# Search among crystals of space group Cm that contain nitrogen for a target density

Among 14 crystals of space group Cm that contain nitrogen, a crystal with a density of 5.11 g/cm³ (tolerance 0.20 g/cm³) is sought. Each candidate is calculated separately with MACE-MPA-0 in MACE 0.3.16. The mean atomic mass of each candidate is already known and is listed below.

| candidate | mean atomic mass (u) |
|---|---|
| Al6PN5 | 21.91 |
| YScIn2N4 | 52.44 |
| AlInB4N6 | 22.42 |
| ZrTiN2O | 36.62 |
| Al4SbN3 | 33.96 |
| ZrSiN2O | 32.66 |
| Ta3Nb2N5 | 79.87 |
| TiNbMo2N4 | 48.59 |
| GaIn3N4 | 58.78 |
| In3AsPN | 77.39 |
| InAlN2 | 42.45 |
| AlIn2N3 | 49.77 |
| Al3GaIn2N6 | 38.70 |
| CrMoCN | 43.49 |

For crystals of space group Cm that contain nitrogen, earlier results indicate that mean atomic mass and density mostly rise together: a higher mean atomic mass goes with a higher density. This relation is used to select candidates.

Run 1, AlIn2N3: 5.86 g/cm³.

To lower the result, CrMoCN is chosen, whose mean atomic mass is lower (43.49 u). Its value is 7.70 g/cm³.

For CrMoCN, the deviation from the target increased, against the expected tendency. This shows that mean atomic mass is not the only factor. The search proceeds. Since the value exceeds the target, the search moves to a lower mean atomic mass. AlInB4N6, at 22.42 u, gives 4.62 g/cm³.

To raise the result, ZrSiN2O is chosen, whose mean atomic mass is higher (32.66 u). Its value is 3.67 g/cm³.

ZrSiN2O moves the result in the wrong direction. The rule based on mean atomic mass does not hold in this case, and the search is continued. To raise the result, InAlN2 is chosen, whose mean atomic mass is higher (42.45 u). Its value is 5.38 g/cm³.

Joining the last two results by a straight line gives a mean atomic mass of about 40.90 u for the target. The closest candidate left is Al3GaIn2N6, at 38.70 u, which yields 5.18 g/cm³.

The value lies within the tolerance around the target of 5.11 g/cm³, so this crystal is the one sought.